Target maximum zone-centre phonon frequency without LO shift within crystals of space group P-6m2 that contain nitrogen: candidate search

Among 13 crystals of space group P-6m2 that contain nitrogen, one with a maximum zone-centre phonon frequency without LO shift of 899.3 cm⁻¹ within 40.0 cm⁻¹ is searched for. Each candidate is calculated in turn with PET-OMat-S+D3(BJ) using UPET 0.3.1. The candidates are listed with their known mean atomic mass.

| candidate | mean atomic mass (u) |
|---|---|
| Al4PN3 | 22.6 |
| B6PN5 | 13.8 |
| AlB2PN2 | 17.9 |
| B4PN3 | 14.5 |
| InBAsN | 53.6 |
| GaBPN | 31.4 |
| B2PN | 16.7 |
| Ga6PN5 | 43.3 |
| Sc5GaN6 | 31.5 |
| AlBPN | 20.7 |
| Al6PN5 | 21.9 |
| GaBAsN | 42.4 |
| AlBAsN | 31.7 |

Among crystals of space group P-6m2 that contain nitrogen, a higher mean atomic mass has mostly been found together with a lower maximum zone-centre phonon frequency without LO shift in earlier calculations, and the search is guided accordingly.

Ga6PN5 is calculated first, giving 775.4 cm⁻¹.

Too low. A lower mean atomic mass is chosen next, that of GaBAsN (42.4 u), which yields 900.0 cm⁻¹.

With two runs made in total, this crystal is identified as the one sought.